Among 10 crystals that contain germanium, the one with a minimum direct gap of 1.96 eV, within 0.07 eV, is sought. Candidates are calculated one after another with LDA, using GPAW. The structures used here had been relaxed previously with a separate method, rev-vdW-DF2. Known values of the mean atomic mass for all candidates are given in the table.

```
candidate,mean atomic mass (u)
Ge2BiSb3Te8 (Pm),124
GeSnBi4Te8 (C2/m),146
BaGeCl4 (P4/nmm),59
PtGeO2 (P4mm),75
Ge3SnTe2Se2 (Pm),94
ZnGeO2 (Cmc2_1),43
GeSn3S4 (Cm),70
Ge2Sn2Te3Se (Pm),106
GeC (P-6m2),42
GeSnTeSe (Pmc2_1),99
```

The choice was guided by a trend found in earlier results for crystals that contain germanium: where the mean atomic mass is higher, the minimum direct gap is mostly smaller.

The first candidate is GeSnTeSe, with a calculated minimum direct gap of 0.61 eV. Since the result is too low, ZnGeO2 is chosen next for its lower mean atomic mass of 43 u. Its calculated value is 2.00 eV. This crystal is therefore the one sought.